## Maximum zone-centre phonon frequency without LO shift across crystals that contain lanthanum: search for a target value

Goal: a maximum zone-centre phonon frequency without LO shift of 622 cm⁻¹ (tolerance 30 cm⁻¹) among 15 crystals that contain lanthanum. Method: PBE in the unnamed code, one candidate per run.

The table below gives the mean nearest-neighbour distance of each candidate, taken from earlier calculations.

```
candidate	mean nearest-neighbour distance (Å)
NaLaHf2O6 (Cmmm)	2.1831
LaAgPbTeO6 (F-43m)	2.1783
La3Pb (Cu3Au type)	3.5995
KLaSn2O6 (P4/mmm)	2.2092
LaLuAl2O6 (R32)	1.9964
LaSb (rock salt)	3.2732
LaAl3Cu (I4mm)	2.6102
La2Pb (P6_3/mmc)	3.3771
La2Si3N4O3 (P-42_1m)	1.8272
LaPO4 (I4_1/amd)	1.7171
Ba2LaSbO6 (R-3)	2.2120
LaHf2CuO6 (P4/mmm)	2.2096
LaAgBiSb (P4/nmm)	3.0906
La2SbClF2 (P4mm)	2.7537
LaAl3O6 (R3)	1.9443
```

To choose among the candidates, I rely on earlier results for crystals that contain lanthanum, which show that those with a larger mean nearest-neighbour distance mostly have a lower maximum zone-centre phonon frequency without LO shift.

Starting candidate: La2Pb, result 107 cm⁻¹. The result is below the target. Next came LaAl3Cu, with a smaller mean nearest-neighbour distance of 2.6102 Å, which gave 321 cm⁻¹. To bring the value up, I picked LaLuAl2O6, with a smaller mean nearest-neighbour distance (1.9964 Å), and got 726 cm⁻¹. From a straight line through the last two results, the target lies at a mean nearest-neighbour distance of about 2.1540 Å. The run for LaAgPbTeO6, the nearest remaining candidate at 2.1783 Å, gave 638 cm⁻¹. With this result inside the tolerance, I have found the crystal, after four runs.